### Finding a target effective electron mass among crystals that contain indium

The task: among 11 crystals that contain indium, find a crystal with an effective electron mass of 0.438 mₑ, within 0.010 mₑ. VASP 6.6.1 with PBEsol calculates one candidate after another.

The table below lists the band gap of every candidate, taken from earlier calculations.

| candidate | structure | band gap (eV) |
|---|---|---|
| Al3In3WO12 | R3 | 2.8 |
| GaIn3P4 | P-43m | 0.8 |
| AlIn3Hg2Te8 | C2 | 0.6 |
| LiInCd2Se4 | I-42m | 1.1 |
| LiInSn2O6 | Pmm2 | 0.9 |
| Li3AlGaInO6 | Cm | 3.3 |
| AlInO3 | R-3 | 2.6 |
| MgZnIn2Si2N6 | P1 | 1.8 |
| AlIn3SbP3 | R3m | 0.3 |
| AlGa5In2P8 | P3m1 | 0.7 |
| Al2In4As3P3 | Pmm2 | 0.6 |

Earlier results for crystals that contain indium show that those with a larger band gap mostly have a larger effective electron mass, and this guides the choice of the next candidate.

The search starts with AlIn3SbP3, whose effective electron mass comes out as 0.070 mₑ.

Since the value is too low, we choose Li3AlGaInO6, with a larger band gap of 3.3 eV. The calculation gives 0.443 mₑ.

This value meets the target of 0.438 mₑ, so the search has found its crystal.